# Selecting among crystals of three elements by minimum direct gap

The aim is to find, among 10 crystals of three elements, one whose minimum direct gap equals 2.0 eV within 0.2 eV. Candidates are calculated one at a time with r2SCAN, using VASP 6.6.1. All structures used here were relaxed beforehand with PBEsol.

The candidates and their known mean atomic mass are as follows.

| candidate | structure | mean atomic mass (u) |
|---|---|---|
| LiAsF6 | R-3 | 24.5 |
| Si3SnO8 | Cmmm | 27.6 |
| Ag3AsO3 | R3c | 63.8 |
| MgCdSe2 | R3m | 73.7 |
| LiNbO3 | R-3 | 29.6 |
| AlInP2 | R3m | 50.9 |
| CaLiP | P-62m | 26.0 |
| NaClO3 | P2_13 | 21.3 |
| Cd5Hg2S7 | R3m | 84.8 |
| ZrGeO3 | Pnma | 42.4 |

Among crystals of three elements, a higher mean atomic mass mostly goes with a smaller minimum direct gap, according to earlier results. The search uses this trend. As the first candidate, ZrGeO3 has a minimum direct gap of 2.5 eV. To lower the result, we select AlInP2, with a higher mean atomic mass of 50.9 u. Its value is 2.2 eV. This crystal is therefore the one sought, found after two runs.